## Search among crystals of two elements by refractive index

Calculations with PBE+D3(BJ) in Quantum ESPRESSO, done for one candidate at a time, are used to find which of 10 crystals of two elements has a refractive index of 2.42, within 0.06. All calculations use structures relaxed beforehand with PBEsol. Known values of minimum direct gap, from earlier calculations, are collected in the table below for all candidates.

| candidate | structure | minimum direct gap (eV) |
|---|---|---|
| AgCl | CsCl type | 2.4 |
| SiC | zinc blende | 4.6 |
| NaCl | rock salt | 5.2 |
| BP | zinc blende | 3.4 |
| GaP | zinc blende | 1.9 |
| MgF2 | rutile | 7.1 |
| AlN | wurtzite | 4.2 |
| AgCl | rock salt | 3.2 |
| KCl | rock salt | 5.3 |
| ZnS | zinc blende | 2.2 |

In earlier results for crystals of two elements, those with a larger minimum direct gap were mostly the ones with a lower refractive index. This is used to pick the next candidate.

First comes NaCl, whose refractive index comes out as 1.60.

For AgCl (rock salt), chosen for its smaller minimum direct gap of 3.2 eV after a result that was too low, the calculation gives 2.29.

According to a straight line through the last two results, the target corresponds to a minimum direct gap near 2.8 eV. AgCl (CsCl type), whose minimum direct gap of 2.4 eV is closest among those left, yields 2.45.

Since the result falls within the tolerance of the target, this crystal is the answer and the search ends.